The goal is a crystal with an effective electron mass of 1.518 mₑ. A deviation of up to 0.040 mₑ is accepted. There are 9 crystals of space group Pnma to choose from. We calculate them one by one with rVV10 in the unnamed code. The band gap of each candidate is known from earlier calculations. The values are listed below.

| candidate | band gap (eV) |
|---|---|
| H4CN2O | 4.89 |
| TeH4CN2 | 2.33 |
| CS2 | 2.57 |
| BiSBr | 1.79 |
| BiBrO | 2.56 |
| BiSeBr | 1.38 |
| SeC2S2N2 | 1.82 |
| H4CSN2 | 3.13 |
| Se2C | 1.70 |

Earlier results for crystals of space group Pnma show that those with a larger band gap mostly have a larger effective electron mass. This guides the choice of candidate. We start with TeH4CN2. The calculated effective electron mass is 1.075 mₑ. The value falls short of the target. A larger band gap is called for. CS2 has 2.57 eV and gives 1.308 mₑ. Too low. The next candidate should have a larger band gap. H4CSN2, at 3.13 eV, gives 1.523 mₑ. This is the crystal that was looked for. The search took three runs.